Which of 11 point defects in crystals that contain tellurium reaches a defect formation energy of 0.870 eV, within 0.090 eV? To answer this, the defect formation energy is calculated with PBEsol in VASP, one candidate after another. Previous calculations supply the maximum shift of a host atom of all candidates considered here, which are listed in the following table.

| candidate | crystal structure | defect | max. shift of a host atom (Å) |
|---|---|---|---|
| CdSnTe2 | R-3m | Cd vacancy, cell of 27 atoms | 0.10 |
| Zn3Te2S | P3m1 | Te vacancy (site 2 of 4), cell of 35 atoms | 0.65 |
| Hf2Sn2TeS7 | Cm | Te interstitial, cell of 25 atoms | 0.20 |
| Zn2HgTe2Se | P3m1 | Te-on-Hg antisite, cell of 24 atoms | 0.71 |
| Sb4Te3Se3 | C2/m | Te-on-Sb antisite (next to 2 Se and 4 Te), cell of 30 atoms | 0.11 |
| CdTe | I-4m2 | Te vacancy, +0.75% biaxial strain in the (001) plane, cell of 31 atoms | 0.89 |
| Be4TeSe3 | P-43m | Be interstitial, cell of 33 atoms | 1.15 |
| Te | P3_121 | O interstitial, cell of 28 atoms | 0.41 |
| Na2Zn3Te4 | P-43m | Na vacancy (site 1 of 2), cell of 35 atoms | 0.38 |
| Sn3TeSeS | P3m1 | Se interstitial, cell of 25 atoms | 0.96 |
| Mg2CdHgTe4 | Cm | Te vacancy (next to 2 Cd and 2 Mg), cell of 31 atoms | 0.90 |

The choice of candidates is guided by earlier results for point defects in crystals that contain tellurium, in which the defect formation energy is mostly higher where the maximum shift of a host atom is larger.

The first crystal calculated is the Te vacancy in Mg2CdHgTe4, which gives 2.778 eV.

Because the value exceeds the target, the Na vacancy in Na2Zn3Te4 is tried next, since its maximum shift of a host atom of 0.38 Å is smaller. It returns 1.615 eV.

The result lies above the target, so the next candidate should have a smaller maximum shift of a host atom. This is the Te interstitial in Hf2Sn2TeS7, whose maximum shift of a host atom is 0.20 Å, and it yields 0.851 eV.

This is accordingly the crystal that the search set out to find.